We look for a crystal with a mean nearest-neighbour distance of 2.1600 Å, allowing 0.0300 Å. There are 14 candidates, all crystals of space group Imm2. The calculations use SevenNet-l3i5 in SevenNet, one candidate at a time.

The mean atomic mass of each candidate is already known:

```
candidate     mean atomic mass (u)
AlIn2SbAs2                      88
Sc3AlInN5                       35
Cd5TeSe2S2                      91
Si9C                            26
HfIn2Cu2SnO8                    56
SiGe4Sn                         73
Hg3TeSe2                       148
CoCu3Pt3                       119
Cd3TeSe2                       104
AlGa2As2P                       58
Zn3TeSe2                        80
TaVN2                           65
HfSi2SnO8                       40
Al3As2P                         44
```

The rule for crystals of space group Imm2 is simple. A higher mean atomic mass mostly comes with a larger mean nearest-neighbour distance. So mean atomic mass guides the search.

First candidate: Hg3TeSe2. Result: 2.7439 Å. Above the target. The next candidate, SiGe4Sn, has a lower mean atomic mass of 73 u. It gives 2.4913 Å. The result is above the target. We pick a crystal with a lower mean atomic mass. This is Sc3AlInN5, at 35 u. It gives 2.1890 Å. The result meets 2.1600 Å. This is the crystal we sought, found after three runs.